Screening crystals of four elements by electronic permittivity

Which of 14 crystals of four elements has an electronic permittivity of 2.75, within 0.20? The electronic permittivity is calculated for one candidate at a time, with PBEsol in VASP 6.6.1.

The minimum direct gap of every candidate is known from earlier calculations. Here they are.

| candidate | structure | minimum direct gap (eV) |
|---|---|---|
| InPSe2S2 | C2 | 1.9 |
| ZrGePb2O6 | Amm2 | 2.4 |
| Sr3ZrTi2O9 | P-3m1 | 2.4 |
| Cs2SnBrCl5 | I4mm | 2.2 |
| SrZrSO2 | P4/mmm | 2.4 |
| ScGaB2N4 | Cm | 2.1 |
| KLaC2O6 | C2/m | 4.4 |
| Ba2TaAsO6 | Fm-3m | 2.2 |
| Rb2Ca2SbAs | P4mm | 1.5 |
| Li2MgC2O6 | R-3 | 5.2 |
| LaCuSeO | P4/nmm | 1.4 |
| Sr2VAlO6 | Fm-3m | 1.3 |
| LuYAl2O6 | I-42m | 3.7 |
| Sr2ScNbO6 | Amm2 | 1.7 |

Among crystals of four elements, a larger minimum direct gap mostly goes with a lower electronic permittivity. Earlier results show this. We use it to pick the next candidate.

First up: SrZrSO2, with an electronic permittivity of 5.79.

That is too high. So a crystal with a larger minimum direct gap comes next: KLaC2O6, whose minimum direct gap is 4.4 eV. It gives 2.83.

Close enough. This is the crystal with a result near 2.75, and no more candidates are needed.